Screening crystals of four elements for a target band gap

Calculations with PBE in VASP were run on one candidate at a time to find which of 13 crystals of four elements had a band gap of 2.857 eV, within 0.100 eV. Structural relaxation had been done earlier with r2SCAN, and those structures were used as input. Values of mean atomic mass, available in advance for all candidates, are listed here.

| candidate | mean atomic mass (u) |
|---|---|
| Si8Ge2SnC (C2) | 42 |
| TaNbMo4P6 (Cm) | 70 |
| Zn4SiGeO8 (I-4) | 35 |
| ScInBiN3 (I4mm) | 68 |
| AlGa3As2P2 (Cm) | 56 |
| SrSn2PbO6 (P4/mmm) | 63 |
| Li5PS4Cl2 (Amm2) | 22 |
| HfGe2SnO8 (I-4) | 48 |
| Sr2HfTiO6 (Amm2) | 50 |
| MgZn8CdSe10 (P3m1) | 72 |
| ZnCu2GeTe4 (I-42m) | 97 |
| ZrTiW2N4 (I-4m2) | 70 |
| Cd4TeSeS2 (C2/m) | 90 |

For crystals of four elements, earlier results indicated that band gap mostly fell as mean atomic mass rose, with a higher mean atomic mass giving a smaller band gap. Candidates were chosen accordingly.

1. HfGe2SnO8 was calculated first and gave 2.500 eV.
2. The value was too low. The search moved to a lower mean atomic mass with Zn4SiGeO8 (35 u), which gave 2.402 eV.
3. With Zn4SiGeO8, the value went the wrong way despite the rule of thumb, so mean atomic mass was not the only factor. The search was continued. Since the last result fell short of the target, Li5PS4Cl2 was tried next, as its mean atomic mass of 22 u was lower. It gave 2.800 eV.

This crystal met the tolerance, and the search ended with it. In total, three runs were made.